Here the task is to tune the share of Te replaced by Se until the lattice parameter b of Zn4Cd2Te3S3 (Cm) is 4.01 Å, within 0.01 Å. The runs are done with r2SCAN in the unnamed code. The settings you can choose from are 0, 33.3, 66.7 and 100 %, and nothing in between can be run.

Our first run is at 66.7 %. The result is 4.06 Å. That is too high. One run does not show which way to go, so the second run is at 0 %. It gives 4.18 Å.

Drawing a straight line through the last two results, we expect the target at about 94 %. We run at the closest available setting, 100 %, and get 4.01 Å. The result is within the tolerance, and the search is finished after three runs.